## TaWS4 (sheet): share of S replaced by Cl required for a target density of states near the Fermi level

Aim: find the share of S replaced by Cl at which TaWS4 (sheet) has a density of states near the Fermi level of 0.359 states/eV per atom, within 0.007 states/eV per atom. Calculations with PBE in Quantum ESPRESSO. Runs can be set up at 0, 4.17, 6.25 and 12.5 %. Intermediate settings are not possible.

Starting at 12.5 %, the result is 0.266 states/eV per atom.

The starting setting was the end of the available range, and its value was too low. The search can move in one direction only. Next: 4.17 %, giving 0.360 states/eV per atom.

That meets the target 0.359 states/eV per atom within tolerance. Search stopped after two runs.